Which biaxial strain in the (0001) plane yields a mean nearest-neighbour distance of 1.886 Å (within 0.001 Å) for TiSi2C3 (P3m1)? We answer with LDA calculations in CP2K 2026.2. Runs are possible at -1.5, -0.75, 0, +0.75 and +1.5 %, and at no other setting.

We start at +1.5 % and obtain 1.901 Å. The current result is too high. We use the fact that stretching a crystal usually moves its atoms apart and choose +0.75 % as the next setting. This run gives 1.898 Å. A linear estimate puts the target at about -2.25 %. The closest available setting is -1.5 %, which yields 1.879 Å. The last two runs, joined by a straight line, reach the target near -0.67 %. The run at -0.75 %, the nearest setting, returns 1.886 Å. With this run the target 1.886 Å is met within the tolerance. The search is complete after four runs.